We sought, among 12 crystals that contain lead, a crystal with a formation energy of -1.606 eV/atom, within 0.100 eV/atom. The formation energy was calculated for one candidate at a time with PBE in VASP. The table below gives the mean nearest-neighbour distance of each candidate, taken from earlier calculations.

| candidate | structure | mean nearest-neighbour distance (Å) |
|---|---|---|
| Ge2SnPb2 | R3m | 2.75 |
| Pb2SbI | P3m1 | 3.19 |
| TaPb2BiO6 | Pmm2 | 2.10 |
| Si5Pb3 | R3m | 2.51 |
| SnPbBiP | R3m | 2.81 |
| Ca2PbH6 | P-3m1 | 2.36 |
| BaHf2PbO6 | I-42m | 2.23 |
| PbBiSbO6 | P312 | 2.11 |
| Ba2Hf4SnPbO12 | Pmm2 | 2.16 |
| PdPb2 | I4/mcm | 3.00 |
| SnPb2S3 | I4/mmm | 2.94 |
| Ba6Sr6Pb4S3O | Fmm2 | 3.04 |

For crystals that contain lead, earlier calculations indicate that the formation energy is mostly higher where the mean nearest-neighbour distance is larger. This relation informed the order in which candidates were examined.

Starting with Ca2PbH6, the calculated formation energy is -0.189 eV/atom. The value lies above the target. The next candidate, TaPb2BiO6, has a smaller mean nearest-neighbour distance of 2.10 Å and yields -1.712 eV/atom. A linear estimate from the two most recent results places the target near a mean nearest-neighbour distance of 2.12 Å. The nearest remaining candidate is PbBiSbO6, with 2.11 Å, which yields -1.176 eV/atom. Although the rule guiding the search, combined with the results of three runs, indicates that the desired crystal should have a mean nearest-neighbour distance of between 2.10 Å and 2.11 Å, none of the candidates still to be tried lies in that range, and the search therefore ends here. The value closest to the target of -1.606 eV/atom was -1.712 eV/atom, for TaPb2BiO6.